Candidates are drawn from 10 crystals of four elements, and for each in turn the elastic constant C11 is calculated with SevenNet-l3i5 in SevenNet. The aim is a value of 220 GPa, within 8 GPa.

For each candidate, the formation energy has already been calculated. The values are as follows.

| candidate | structure | formation energy (eV/atom) |
|---|---|---|
| CdPbSeS | R3m | -0.52 |
| LaYSc2O6 | P3m1 | -3.38 |
| ZrHfGe2O8 | I-4m2 | -2.55 |
| Cs2LiAlH6 | Fm-3m | -0.18 |
| Cs3K2AgSb2 | R-3m | -0.41 |
| AlInCu2Se4 | P-3m1 | -0.35 |
| ScZr4AlN2 | P-6m2 | -1.03 |
| LiSiBSe4 | I-4 | -0.52 |
| In2NiPdSn4 | P-3m1 | -0.21 |
| Y2ScAl2N5 | R3m | -1.30 |

For crystals of four elements, earlier calculations indicate that the elastic constant C11 is mostly lower where the formation energy is higher. The selection of candidates follows this trend.

The search begins with In2NiPdSn4, which gives 64 GPa. The value lies below the target, so Y2ScAl2N5, whose formation energy of -1.30 eV/atom is lower, is calculated next, giving 216 GPa. As the value meets the target of 220 GPa within the tolerance, the search ends with this crystal.